### Biaxial strain in the (0001) plane required for a target mean nearest-neighbour distance in ZnRuP2 (R3m)

To find the biaxial strain in the (0001) plane giving ZnRuP2 (R3m) a mean nearest-neighbour distance of 2.286 Å (tolerance 0.001 Å), a series of PET-OMat-S calculations was run in UPET 0.3.1. Runs are limited to 0, +0.8, +1.6 and +2.4 %.

At +0.8 %, the calculated value is 2.278 Å. The current result is too low. Since stretching a crystal usually moves its atoms apart, the next run uses +1.6 %, on the side this indicates. It gives 2.282 Å. The linear estimate is +2.40 %. The next run is therefore at +2.4 %, and it gives 2.286 Å. This is within the tolerance, and the search ends.